The study searches 9 single layers for one with an electron affinity of 4.2 eV, within 0.1 eV. We compute the electron affinity for one candidate after another, using TPSS in VASP 6.6.1. The structures come from a prior relaxation with PBEsol.

The table below lists the band gap of every candidate from earlier calculations.

```
candidate,band gap (eV)
BiSbS3,1.6
Hf2Se3S,0.6
GaBiS3,1.9
PtSnSe4,1.0
BiPS3,0.8
WMoO4,1.2
BiAsS3,1.5
PbSeO3,1.2
In2S3,2.0
```

Earlier results for single layers show that those with a larger band gap mostly have a smaller electron affinity. This guides the choice of candidates.

The search starts with BiAsS3 and yields 4.4 eV. Too high. The next candidate, BiSbS3, has a larger band gap (1.6 eV) and yields 4.3 eV. The search therefore ends with this crystal after two runs.